The task is to find which of 13 crystals of space group Fm-3m has a shear modulus of 100.6 GPa, within 3.0 GPa. The shear modulus is calculated for one candidate at a time with EAM in LAMMPS 22 Jul 2025.

The following table lists the mean nearest-neighbour distance for each candidate, taken from earlier calculations.

| candidate | mean nearest-neighbour distance (Å) |
|---|---|
| FeAu7 | 2.84 |
| NiMo3 | 2.68 |
| Mg7Ti | 3.13 |
| TaMo3 | 2.75 |
| Ta3Fe | 2.74 |
| Au7Pt | 2.87 |
| Ti3Mo | 2.82 |
| Fe3W | 2.52 |
| Ag3W | 2.82 |
| CuPt7 | 2.74 |
| Fe7Cu | 2.57 |
| NiAu7 | 2.85 |
| TaW3 | 2.76 |

Earlier results for crystals of space group Fm-3m show that those with a larger mean nearest-neighbour distance mostly have a lower shear modulus. The search uses this to choose the next candidate. Calculation of Ag3W comes first and gives 39.2 GPa. To raise the result, the search moves to a smaller mean nearest-neighbour distance, choosing Fe7Cu (2.57 Å). Its result is 29.6 GPa. Contrary to the rule of thumb, Fe7Cu lies further from the target, which shows that mean nearest-neighbour distance alone does not decide. The search goes on. Since the value is below the target, a crystal with a smaller mean nearest-neighbour distance is chosen next. This is Fe3W, at 2.52 Å, and it gives 98.9 GPa. With this value inside the tolerance, the crystal is the one sought, and the workflow finishes after three runs.